Which of 10 crystals that contain tantalum has an elastic constant C44 of 75 GPa, within 2 GPa? The elastic constant C44 is calculated for one candidate at a time, with PET-OMat-S in UPET. For each candidate, the mean nearest-neighbour distance had already been calculated. These values are collected in the table below.

\begin{tabular}{lr}
\hline
candidate & mean nearest-neighbour distance (Å) \\
\hline
CaMgTa2N4 (I-4m2) & 2.21 \\
Ti3Ta3Al2 (R32) & 2.65 \\
Ta3NbN2 (P3m1) & 2.19 \\
Ti2TaAl12Mo (P4/mmm) & 2.71 \\
Ta2NbC3 (P-62c) & 2.15 \\
Ba2TaFeO6 (P4/mmm) & 2.17 \\
TaV5N6 (P-6m2) & 2.09 \\
TaNi6W (P-6m2) & 2.53 \\
TaNbCr2N2 (P4mm) & 2.09 \\
TaNbCN (P4/mmm) & 2.23 \\
\hline
\end{tabular}

In the earlier results for crystals that contain tantalum, the elastic constant C44 was mostly lower for crystals whose mean nearest-neighbour distance is larger. This trend guided the order in which candidates were examined. For the first candidate, Ba2TaFeO6, a value of 97 GPa is found. Since the value is too high, a candidate with a larger mean nearest-neighbour distance is chosen. TaNbCN (2.23 Å) gives 95 GPa. The last value lies above the target. Moving to a larger mean nearest-neighbour distance, TaNi6W (2.53 Å) is calculated, and 75 GPa is obtained. The target of 75 GPa is matched within the tolerance by this crystal, and the search was closed after three runs.